### Setting the strain normal to the plane of NbVO4 (Cmmm) by biaxial strain in the (001) plane

Calculations with PBEsol in VASP were run to find the biaxial strain in the (001) plane that brings the strain normal to the plane of NbVO4 (Cmmm) to 0.7 %, within 0.2 %. Runs are restricted to -1.6, -0.8, +0.8 and +1.6 %, and no intermediate settings can be computed.

The search begins at +0.8 %, which gives −0.7 %.
It is known that a crystal that is stretched in a plane usually gets thinner across it. As the current value is too low, the next setting is −0.8 %, and it gives 0.8 %.
That is close enough to 0.7 %, so the search stops after two runs.